Take BaSrTi2O6 (Fm-3m). Which shear strain between [110] and [001] gives it a minimum direct gap of 1.676 eV, to within 0.006 eV? We'll find out by running PBE in VASP. We can't pick any setting we like. We can run at 0, +1.5, +3 and +4.5 %, and only there.

Let's begin at 0 %. We get 1.756 eV. The first run used the extreme setting. Its value came out too high. That leaves one direction. We try +1.5 % and get 1.718 eV. The straight line through the last two results reaches the target near +3.2 %. So next is +3 %, the closest we have. That gives 1.677 eV. Close enough to 1.676 eV. We can stop.